For LiF (rock salt), the goal is a volume per atom of 7.97 Å³, with a tolerance of 0.01 Å³. The setting to vary is the biaxial strain in the (111) plane, and each run is a PBEsol calculation in Quantum ESPRESSO. The available runs cover -0.5, 0, +0.5 and +1 % and nothing in between.

A first run at -0.5 % returns 7.93 Å³. So far the result is too low, and stretching a crystal usually gives it more volume. That points the search toward 0 %, where the value becomes 7.99 Å³. The result for -0.5 % and the result for 0 % lie on either side of 7.97 Å³, and these two settings are neighbours, so nothing in between is available. Neither value is within the tolerance. The closest is 7.99 Å³, obtained with 0 %, and a straight line between the two results reaches the target at about -0.17 %.